I want to know at which share of Sb replaced by Ge the lattice parameter b of AlGa2InSb4 (Pmm2) reaches 4.369 Å, within 0.006 Å. I answer this with r2SCAN calculations in VASP 6.6.1. The available runs cover 0, 6.25, 12.5 and 25 % and nothing in between.

At 12.5 % the result is 4.334 Å.

Since the result is too low and one point gives no direction, I add a run at 0 %. It gives 4.422 Å.

The linear estimate from the last two points is 7.5 %. I take 6.25 % as the nearest available setting. It gives 4.373 Å.

That is within the tolerance, so I ended the search here after three runs.